The share of Ge replaced by Zr required for Si3Ge3N8 (Pm) to have a volume per atom of 12.8 Å³, within a tolerance of 0.1 Å³, is found through a series of PET-MAD-S 1.6 calculations in UPET. Calculations are available only at the settings 0, 33.3, 66.7 and 100 %.

The first run, at 33.3 %, gives 12.1 Å³.
The result lies below the target. Since one run alone does not indicate the direction, a second run follows at 0 %, giving 11.3 Å³.
A straight line through the last two runs reaches the target at about 62 %. The nearest available setting is 66.7 %, which gives 12.7 Å³.
This satisfies the tolerance, which concludes the search.